At which biaxial strain in the (110) plane does the density of AlP (zinc blende) come to 2.34 g/cm³, within 0.01 g/cm³? I settle this with PBE calculations in GPAW 26.7.0. The protocol allows runs at -2.4, -1.2, 0, +1.2 and +2.4 % and at no other settings.

I start at 0 %. The result is 2.30 g/cm³.
So far the value is too low. It is known that stretching a crystal usually lowers its density. I therefore choose −1.2 % as the next setting and obtain 2.34 g/cm³.
This is within the tolerance, so I stop here.